**Selection of a crystal with a prescribed maximum zone-centre phonon frequency without LO shift from crystals of space group I-4**

Out of 10 crystals of space group I-4, the search looks for one with a maximum zone-centre phonon frequency without LO shift of 196.85 cm⁻¹ ± 20.00 cm⁻¹. Each candidate is calculated in turn with PBEsol in VASP. For every candidate, the mean atomic mass is available in advance, as shown here.

```
candidate   mean atomic mass (u)
LiAgB2Te4                     81
AlGa4As5                      68
Ga2CdS4                       54
Al2CdS4                       42
Cd4HgSe5                     105
In2CdS4                       67
Mg2SiGeN4                     26
ScAl2GaN4                     28
BBiO4                         47
Tl2CuAgTe4                   136
```

The choice of candidate is guided by earlier results for crystals of space group I-4: where the mean atomic mass is higher, the maximum zone-centre phonon frequency without LO shift is mostly lower. For Ga2CdS4, the first crystal calculated, the maximum zone-centre phonon frequency without LO shift is 359.36 cm⁻¹. The value is above the target. Next comes a crystal with a higher mean atomic mass: LiAgB2Te4, at 81 u. Its result is 539.82 cm⁻¹. For LiAgB2Te4, the value departed from the target against expectation, which indicates that the mean atomic mass is not the only relevant factor. As the result exceeds the target, the next candidate should have a higher mean atomic mass. Tl2CuAgTe4, with 136 u, yields 173.90 cm⁻¹. Since the result is below target, Cd4HgSe5 is chosen for its lower mean atomic mass of 105 u. It gives 190.95 cm⁻¹. This crystal is the one that was sought, and the search ends here.